**Searching crystals that contain tin for a target minimum direct gap**

Target: a minimum direct gap of 0.38 eV, within 0.07 eV, among 9 crystals that contain tin. Candidates were calculated one by one with TPSS in VASP 6.6.1. Earlier calculations give the volume per atom of each candidate:

```
candidate          structure  volume per atom (Å³)
HfSnO3      cubic perovskite                  14.0
Mg2GeSn2O8              C2/m                  12.7
BaSrHfSnO6             F-43m                  14.2
SnO2                fluorite                  11.0
Sn3N4                  I-43d                  14.8
MgSn2TeO6              Fm-3m                  12.6
SiSn                  P6_3mc                  27.5
MgSnAsP           I2_12_12_1                  26.8
LaTiAlSnO6             F-43m                  11.5
```

Earlier results for crystals that contain tin suggest that the minimum direct gap is mostly smaller where the volume per atom is larger, and the search uses this as a guide.

We began with SnO2, which gives 1.57 eV. The value is too high, so the next candidate, Sn3N4, has a larger volume per atom (14.8 Å³). It yields 0.32 eV. This is the crystal sought, so the search ends here.